Target: a Fermi velocity of 8.01 ×10⁵ m/s, within 0.10 ×10⁵ m/s. Candidates: 9 crystals of space group P3m1. Each is calculated with r2SCAN in VASP 6.6.1, one at a time. Relaxation of the structures was done earlier with PBEsol, not with the method used here.

The candidates and their known mean atomic mass are listed here.

| candidate | mean atomic mass (u) |
|---|---|
| MnCrAsP | 53.21 |
| SrGeP2 | 55.55 |
| NbWMo | 124.23 |
| AlCoAg | 64.59 |
| CrCdTeS | 81.02 |
| FeCoNi | 57.82 |
| WSiC2 | 58.99 |
| CoNi2Cu | 59.97 |
| AlCoAg2 | 75.41 |

The choice is guided by earlier results for crystals of space group P3m1. In these, the Fermi velocity is mostly higher where the mean atomic mass is higher. We start with FeCoNi, which gives 3.00 ×10⁵ m/s. The value is below the target, so we pick a higher mean atomic mass. NbWMo has 124.23 u and gives 8.01 ×10⁵ m/s. This meets the target of 8.01 ×10⁵ m/s. The search ends here.